For MnFeP (P-62m), we search for the share of P replaced by Sb that gives a net spin moment per atom of 1.493 μB, within 0.010 μB, using revTPSS as implemented in VASP. We use crystal structures that were previously relaxed with r2SCAN. We compute this quantity only at 0, 33.3, 66.7 and 100 %.

The search begins at 0 %, which yields 1.428 μB. Because the first run sits at an extreme setting and its value falls short of the target, every remaining candidate lies on one side. The next run uses 66.7 % and yields 1.526 μB.

A straight line through the last two runs reaches the target at about 44 %. The nearest available setting, 33.3 %, gives 1.456 μB. Between 33.3 % and 66.7 %, two adjacent settings, the result passes through the target of 1.493 μB without either run landing within the tolerance. The better of the two is 66.7 %, at 1.526 μB. A linear estimate puts the crossing at roughly 51 %.

We summarize all of these runs below, in the order in which they were made.

```
share replaced (%)  net moment per atom (μB)
0                                      1.428
66.7                                   1.526
33.3                                   1.456
```